This search goes through 10 crystals of two elements until one reaches a minimum direct gap of 2.6 eV within 0.2 eV. Calculations use mBJ in VASP, one candidate at a time. The geometries used here were relaxed with r2SCAN in a separate step.

For all candidates, the mean atomic mass is known in advance:

```
candidate	structure	mean atomic mass (u)
Zn3As2	P4_2/nmc	69
SnS2	Fd-3m	61
WO3	ReO3 type	58
SiGe	Pmm2	50
SiGe5	Imm2	65
LiCl	rock salt	21
MgS	R3m	28
InSb	wurtzite	118
Y2O3	P-3m1	45
GeN2	Pa-3	34
```

The choice of candidate follows a trend seen in earlier results for crystals of two elements: a higher mean atomic mass mostly comes with a smaller minimum direct gap. The first candidate is SnS2, with a minimum direct gap of 2.1 eV. Since the value is too low, we choose WO3, whose mean atomic mass is lower at 58 u. The result is 2.6 eV. This crystal matches the target of 2.6 eV, and the search ends after two runs.